## Density of Si7C (C2/m) as a function of biaxial strain in the (001) plane

For Si7C (C2/m), the biaxial strain in the (001) plane is varied until the density is within 0.004 g/cm³ of 2.375 g/cm³. All runs use MACE-MPA-0 in MACE 0.3.16. Calculations are available only at 0, +0.75, +1.5 and +2.25 %.

The search starts at 0 %, which gives 2.457 g/cm³. The current value is too high. Since stretching a crystal usually lowers its density, the next setting is +0.75 %, which gives 2.430 g/cm³.

Fitting a straight line to the last two results puts the target near +2.28 %. The run at +2.25 %, the closest available setting, gives 2.376 g/cm³. The result matches 2.375 g/cm³ within the tolerance. The search ends after three runs.